Using PBEsol in VASP, I calculate the formation energy of one candidate at a time, looking among 14 crystals of 5 elements for a value of −0.46 eV/atom within 0.10 eV/atom. The table below lists the mean nearest-neighbour distance of every candidate, taken from earlier calculations.

```
candidate,structure,mean nearest-neighbour distance (Å)
HfTiNbVSi8,Cm,2.484
Ba3VGa3Si2O14,P321,1.852
AlGaCu2Rh2Ru2,P4mm,2.541
TaNbW2C2N2,Pm,2.198
Li2SeC2SN2,P1,1.499
HfTiZn2Cd2Pd2,Pmm2,2.731
Mg3Zn3Hg4Te6S4,Pm,2.584
AlGa2In5Sb5P3,Pm,2.565
YScAl2In2N6,P3m1,2.203
Ga2InSbAsP,Pmn2_1,2.472
CaAlInTe2S2,C2,2.456
MgAlGa3CdS8,R3m,2.436
Sr4MgCdSi4O14,P-4,1.808
SrCaTaRuO6,F-43m,2.131
```

For crystals of 5 elements, earlier results show mean nearest-neighbour distance and formation energy mostly rising together: a larger mean nearest-neighbour distance usually means a higher formation energy. I pick candidates accordingly.

My first run is for AlGaCu2Rh2Ru2. The formation energy is −0.18 eV/atom. Above the target, so the next candidate should have a smaller mean nearest-neighbour distance. MgAlGa3CdS8, at 2.436 Å, gives −0.82 eV/atom. A linear estimate places the target at about 2.495 Å in mean nearest-neighbour distance. Among the remaining crystals, HfTiNbVSi8 (2.484 Å) is nearest. Its result is −0.53 eV/atom. This crystal meets the target, which ends the search after three runs.